Which of the crystals of three elements reaches a chosen minimum direct gap

Which of 14 crystals of three elements has a minimum direct gap of 0.618 eV, within 0.100 eV? We calculate the minimum direct gap with PBEsol in VASP, one candidate at a time. Before any calculation, we have the mean atomic mass of every candidate, as follows.

| candidate | structure | mean atomic mass (u) |
|---|---|---|
| Al3AsP2 | Cc | 36.3 |
| GaIn4P5 | R3m | 68.4 |
| TiSi3O8 | C222 | 21.7 |
| Cs2Sn2O3 | R-3m | 78.7 |
| SiGeO4 | I-4m2 | 27.5 |
| Cd3HgTe4 | P-4m2 | 131.0 |
| CdTeO4 | Pmn2_1 | 50.7 |
| TiSnO3 | P2_1/m | 42.9 |
| Mg3AsP | Cmme | 35.8 |
| HfSeO | half-Heusler | 91.2 |
| In3BiO6 | R3 | 64.9 |
| CsPd2O3 | R-3m | 65.6 |
| Zn3Al2O6 | R3m | 31.5 |
| BaHfN2 | P4/nmm | 86.0 |

The choice of the next candidate follows a trend seen in earlier results for crystals of three elements: a higher mean atomic mass mostly comes with a smaller minimum direct gap.

For GaIn4P5, our first candidate, the calculation yields 0.467 eV. We are below the target and move to In3BiO6, whose mean atomic mass of 64.9 u is lower. This gives 2.287 eV. The value lies above the target. We therefore choose CsPd2O3, with a higher mean atomic mass of 65.6 u, and obtain 0.667 eV. The crystal therefore satisfies the condition, and the search stops here.